**Tuning the phonon-limited hole mobility at 300 K in the strained plane of Al2InN3 (P3m1) through the biaxial strain in the (0001) plane**

This search seeks the biaxial strain in the (0001) plane for which the phonon-limited hole mobility at 300 K in the strained plane of Al2InN3 (P3m1) equals 42.3 cm²/(V s) within 0.3 cm²/(V s). All runs are PBEsol calculations in Quantum ESPRESSO. For the mobility, the bands were fitted to HSE06 in VASP, and the electron–phonon couplings come from a GGA in Quantum ESPRESSO. Only the settings -3, -1.5, 0, +1.5 and +3 % are available for calculation.

The search starts at 0 %, which gives 39.1 cm²/(V s).

This value is too low. One run does not show which way to move, so a second run is made at +3 %. It gives 42.4 cm²/(V s).

This result matches the target of 42.3 cm²/(V s) within the tolerance. The search ends here, after two runs.